Which of these 8 crystals that contain nitrogen has a band gap of 1.797 eV, within 0.080 eV? To find out, I calculate the band gap for one candidate at a time with PBE0 in PySCF. I should mention that the geometries were relaxed with rev-vdW-DF2 before these calculations were done. We already know the mean atomic mass of all the candidates. They are listed here:

```
candidate         mean atomic mass (u)
GaB3P2N2 (P3m1)                  24.01
Al2PN (P-6m2)                    24.74
GaB3Sb2N2 (P3m1)                 46.71
B2PN (P-6m2)                     16.65
BN (P6_3/mmc)                    12.41
B2AsN (P-6m2)                    27.64
B2SbN (P-6m2)                    39.35
B4PN3 (P-6m2)                    14.53
```

Earlier results for crystals that contain nitrogen show that those with a higher mean atomic mass mostly have a smaller band gap, so I used that to guide the choice.

1. Starting with BN, the result was 5.525 eV.
2. Since the result is above the target, I moved to a higher mean atomic mass and took B2AsN (27.64 u), which gave 0.000 eV.
3. The linear estimate from the last two results is a mean atomic mass of about 22.69 u. The remaining candidate nearest to that is GaB3P2N2, at 24.01 u, and it gave 1.820 eV.

Since that is close enough to 1.797 eV, this crystal is the one the search was meant to find, and the search ends after three runs.